Using PBEsol in VASP 6.6.1, I calculate the minimum direct gap of 11 crystals that contain lutetium one at a time until one reaches 1.4 eV within 0.2 eV.

The table gives the mean nearest-neighbour distance of each candidate, taken from earlier calculations.

| candidate | structure | mean nearest-neighbour distance (Å) |
|---|---|---|
| Ba3Lu2S6 | I4/mmm | 2.67 |
| LuScF6 | P2/m | 2.14 |
| Lu2Si2O7 | Fd-3m | 1.88 |
| LuTaO4 | Cmmm | 2.01 |
| Lu2CdSe4 | spinel | 2.67 |
| LiLuO2 | I4_1/amd | 2.17 |
| RbLuTe2 | R-3m | 3.17 |
| LuBO3 | R-3c | 1.55 |
| LuCuPI | P3m1 | 2.41 |
| LuTaSi2O8 | I-4m2 | 1.71 |
| Lu3GeN3O2 | Fmm2 | 2.02 |

Earlier results for crystals that contain lutetium show that those with a larger mean nearest-neighbour distance mostly have a smaller value of minimum direct gap. I use this to choose the next candidate. I start with Lu2CdSe4, which gives 0.6 eV. Below the target. A crystal with a smaller mean nearest-neighbour distance comes next, LuCuPI with 2.41 Å, giving 1.6 eV. That matches the target of 1.4 eV within the tolerance, and I stop after two runs.